A density of 8.3 g/cm³, within 0.2 g/cm³, is sought among 14 crystals that contain nickel. For this purpose, the candidates are calculated individually with CP2K at the LDA level.

For all candidates, the mean atomic mass is available beforehand. The values are listed below.

```
candidate      structure  mean atomic mass (u)
NiCu           CsCl type                  61.1
NiGe           NiAs type                  65.7
Ni2Sn           P6_3/mmc                  78.7
Co3Ni3Sn4Te3S         Cm                  88.8
CoNi3Si3Ge            Pm                  49.0
CoNiAsI             P3m1                  79.9
La2ZnNiO6            R-3                  49.8
Co2NiSi6          I4/mmm                  38.3
LaNi3Cu2          P6/mmm                  73.7
Ni2AsPSe6             Cm                  69.7
CoNi2B3             C2/m                  34.8
NiCu2Ag3Sb2          R3m                  94.1
Ti5NiSi2B           Amm2                  40.6
Co3NiSi3Ge            Pm                  49.0
```

The choice of the next candidate was guided by earlier results for crystals that contain nickel, according to which the density mostly rises with the mean atomic mass.

Starting with CoNiAsI, a value of 6.9 g/cm³ is obtained. Since the value is too low, the search moves to a higher mean atomic mass. For NiCu2Ag3Sb2, with 94.1 u, 9.7 g/cm³ is obtained. From a linear estimate, a mean atomic mass of about 87.0 u is expected to give the target. The calculation is therefore performed for Co3Ni3Sn4Te3S (88.8 u), the closest remaining candidate, giving 8.1 g/cm³. As this value lies within the tolerance of the target, the search among the crystals was concluded with this candidate.